To find the share of Mo replaced by W at which TaMoN2 (P-6) has a lattice parameter a of 5.1827 Å, within 0.0007 Å, a series of PET-OMat-S calculations was run in UPET 0.3.1. Runs can be performed at 0, 33.3, 66.7 and 100 %, and at no settings in between.

A first calculation at 66.7 % returns 5.1929 Å. The result exceeds the target, and one run is not enough to tell which way to go. At 0 %, the second run yields 5.1827 Å. This meets the target of 5.1827 Å within the tolerance, so the search stops after two runs.